**Finding the pressure at which YH2F (P4/mmm) reaches a chosen volume per atom**

The aim here is to find the pressure at which the volume per atom of YH2F (P4/mmm) reaches 18.44 Å³, within 0.10 Å³. This is done with calculations using PBEsol in ABINIT 10.8.3. No settings other than 0, 1.5, 3 and 6 GPa can be used in the calculations.

The value at 0 GPa, the first setting tried, is 19.31 Å³. At this stage the value is too high. Since pressure lowers the volume per atom, the search moved to 3 GPa, and the calculation there gave 18.17 Å³. The target lies between the results at 0 GPa and 3 GPa, so the next run is at 1.5 GPa, between the two. It gives 18.70 Å³. Between 1.5 GPa and 3 GPa there are no further settings to try, and the target of 18.44 Å³ lies between their results without either being within the tolerance. The closest result is 18.70 Å³, obtained with 1.5 GPa. A straight line between the two points crosses the target at about 2.2 GPa.